## Picking one of the crystals that contain bismuth by its shear modulus

The question here is which of 12 crystals that contain bismuth has a shear modulus of 55.73 GPa, within 2.00 GPa. The shear modulus is calculated with SevenNet-l3i5 in SevenNet, one candidate at a time. The table below lists the formation energy for each candidate, taken from earlier calculations.

| candidate | structure | formation energy (eV/atom) |
|---|---|---|
| GaNi2Bi | Pmc2_1 | -0.096 |
| MnCoBiSb3 | Pm | -0.045 |
| MnCoBi2Sb2 | Pm | 0.013 |
| Al2GaCd3Bi3Te3 | Cm | -0.205 |
| Cs2Pb3Bi | R-3m | -0.217 |
| Bi4AsBrO4 | C2/m | -0.902 |
| LaTiBiO6 | P312 | -2.334 |
| Mg2Bi3SbO12 | Cmm2 | -1.366 |
| GaBiTeO6 | P312 | -1.356 |
| InCoAu2Bi | P3m1 | 0.169 |
| Bi4PClO4 | C2/m | -0.930 |
| BaMg2Bi2 | P-3m1 | -0.612 |

Earlier results for crystals that contain bismuth show that those with a higher formation energy mostly have a lower shear modulus, so I used that to guide the choice. The first candidate was Mg2Bi3SbO12, with a shear modulus of 58.50 GPa. The value is too high, so the next choice was GaBiTeO6, whose formation energy is higher at -1.356 eV/atom. It came out at 56.63 GPa. Since that is close enough to 55.73 GPa, this crystal is the one the search was meant to find, and the search ends after two runs.